# Controlling the minimum direct gap of Li2CdSnS4 (Pmn2_1) by biaxial strain in the (001) plane

The question is at which biaxial strain in the (001) plane the minimum direct gap of Li2CdSnS4 (Pmn2_1) reaches 3.502 eV, within 0.020 eV. Calculations with PBE0@PBE in GPAW answer it. Structural relaxation preceded these calculations and used PBEsol. Calculations are available only at 0, +1.2, +2.4 and +3.6 %, so the answer must be chosen from these settings.

In the first run, at 0 %, the value obtained is 3.744 eV.

The value from the first run, made at a limiting setting, exceeds the target. The search therefore continues on the only side left, where +2.4 % gives 3.516 eV.

The result is within the tolerance, which ends the search after two runs.